### TiSi (Pnma): matching a target transverse strain by varying the strain along [010] under uniaxial stress

The question was at which strain along [010] under uniaxial stress the transverse strain of TiSi (Pnma) reached 0.309 %, within 0.030 %. We answered it with PBEsol calculations in the unnamed plane-wave code. Runs were possible only at -1, -0.5, +0.5 and +1 %.

First we tried +0.5 %. That gave −0.145 %. The current value was too low. The next step followed from the fact that a crystal that is stretched in one direction usually shrinks across it. We chose −0.5 %. It gave 0.149 %. The linear estimate from the last two runs was about −1.04 %. The nearest setting we could use was −1 %. There the value was 0.302 %. This was within the tolerance. The search stopped.